### Tuning the strain normal to the plane of TiO2 (rutile) by biaxial strain in the (001) plane

Target: a strain normal to the plane of 0.56 % for TiO2 (rutile), within 0.10 %. Variable: biaxial strain in the (001) plane. Method: r2SCAN in the unnamed plane-wave code. Runs can be made only at -1.5, -0.75, +0.75 and +1.5 %. Settings in between cannot be run.

A first calculation at -1.5 % yields 1.03 %. Because a crystal that is stretched in a plane usually gets thinner across it and the current value is too high, the next setting to try is -0.75 %. This yields 0.50 %. The target was 0.56 %. This result is within the tolerance, so the search ends.